Out of 11 crystals that contain lead, which one has a minimum direct gap of 1.396 eV within 0.080 eV? Candidates are calculated one at a time with PBE in Quantum ESPRESSO 7.5 to answer this.

Here are the values of mean nearest-neighbour distance for the candidates, all from earlier calculations:

```
candidate,structure,mean nearest-neighbour distance (Å)
GePbI4,C2/m,3.154
ZrTiPb2O6,I4/m,2.135
HgPbS2,P-4m2,2.680
CaZrTiPbO6,F-43m,2.151
ZrTi2Pb3O9,P4mm,2.034
CaPbO2,Pmma,2.318
MgMoPb2O6,I4/m,2.093
Ba2SrHf4PbO12,I4/mmm,2.252
TaPb2BiO6,Fm-3m,2.230
ZrHfPb2O6,Cm,2.122
ZrPbS3,Pnma,2.593
```

The choice of candidates is guided by earlier results for crystals that contain lead, in which a larger mean nearest-neighbour distance has mostly gone together with a smaller minimum direct gap. The search begins with Ba2SrHf4PbO12, for which the minimum direct gap is 3.834 eV. That is too high, so the next candidate should have a mean nearest-neighbour distance that is larger: GePbI4, with 3.154 Å. It gives 1.428 eV. Since this meets the target value 1.396 eV, the search is finished.